**A survey of crystals of space group Immm in search of a wanted density**

The task is to pick, from 9 crystals of space group Immm, a crystal with a density of 19.656 g/cm³ within 0.200 g/cm³. We calculate the density with r2SCAN in the unnamed code, one candidate at a time. The mean atomic mass of each candidate is already known and is listed below.

| candidate | mean atomic mass (u) |
|---|---|
| KAg2Cl3 | 60 |
| HgPb2TeSe2 | 150 |
| Ge3Se2S | 68 |
| CuPb2O3 | 88 |
| Zr4GeO10 | 40 |
| NbCu2 | 73 |
| Au2Pt | 196 |
| Sn3Se2S | 91 |
| Pb3Se2S | 135 |

Earlier results help here. Among crystals of space group Immm, those whose mean atomic mass is higher mostly have a density that is higher, and this guides the choice.

For KAg2Cl3, the first candidate, the result is 4.151 g/cm³. Since the result is too low, we move to Au2Pt, whose mean atomic mass of 196 u is higher. Its result is 19.520 g/cm³. This is the crystal we wanted, and the search ended after two runs.